Which of 9 crystals that contain sodium reaches an elastic constant C11 of 68 GPa within 7 GPa? I address this with r2SCAN calculations in the unnamed plane-wave code, one candidate after another.

Earlier calculations give the mean nearest-neighbour distance for each candidate, as summarised below.

```
candidate              mean nearest-neighbour distance (Å)
NaNbO3 (R3c)                                        1.9870
NaMgP (P4/nmm)                                      2.6931
RbNaSe (half-Heusler)                               3.2701
NaBiO3 (R3c)                                        2.1288
Na3TlTe3 (Pm-3m)                                    3.1304
NaMgSb (P4/nmm)                                     2.9845
NaMgAs (P4/nmm)                                     2.7740
NaMgBi (P4/nmm)                                     3.0575
Na2TaNbO6 (P4/mmm)                                  2.1352
```

I guide the selection by a trend seen in earlier results for crystals that contain sodium: a larger mean nearest-neighbour distance mostly comes with a lower elastic constant C11.

I begin with NaNbO3 and find an elastic constant C11 of 220 GPa.

With the result above the target, I move to NaMgP, whose mean nearest-neighbour distance of 2.6931 Å is larger. The calculation gives 93 GPa.

Following a straight line through the last two results, the target should lie near a mean nearest-neighbour distance of 2.8321 Å. The closest remaining candidate, NaMgAs at 2.7740 Å, gives 84 GPa.

A straight line through the last two results puts the target at a mean nearest-neighbour distance of about 2.9178 Å. Of the remaining candidates, NaMgSb (2.9845 Å) comes closest and gives 69 GPa.

The value agrees with 68 GPa within the tolerance, so this crystal is the answer to the search.